## Finding the strain along [001] under uniaxial stress that gives Na2MoO4 (spinel) the wanted transverse strain

For Na2MoO4 (spinel), we search for the strain along [001] under uniaxial stress that gives a transverse strain of 0.189 % within 0.020 %, calculating each setting with LAK in VASP. Keep in mind that calculations are available only at -1, -0.5, +0.5 and +1 %, so the answer has to be one of these settings.

We start at -0.5 % and obtain 0.111 %.

So far the result is too low. Recall that a crystal that is stretched in one direction usually shrinks across it. Following that, we try -1 % next and obtain 0.234 %.

There is no setting that works. The target of 0.189 % falls between the results of the neighbouring settings -1 % and -0.5 %, and neither result is close enough. We take -1 %, the closer of the two, which gives 0.234 %. Connecting the two results with a straight line, the target is reached at about -0.82 %.